We wish to know the biaxial strain in the (001) plane at which the in-plane stress of HfSnPb2O6 (P4mm) comes to 2.9 GPa, give or take 0.3 GPa. Calculations with PBEsol, carried out in VASP, will settle the question. We are restricted to the settings -1, -0.5, +0.5 and +1 %, since runs are possible at these and at no others.

At -0.5 % the calculation gives -1.4 GPa.

Our value is too low at this stage. Since more stretching needs more tensile stress, the next setting to try is +1 %, and it gives 2.7 GPa.

That result is close enough to the target of 2.9 GPa, and the search ends after two runs.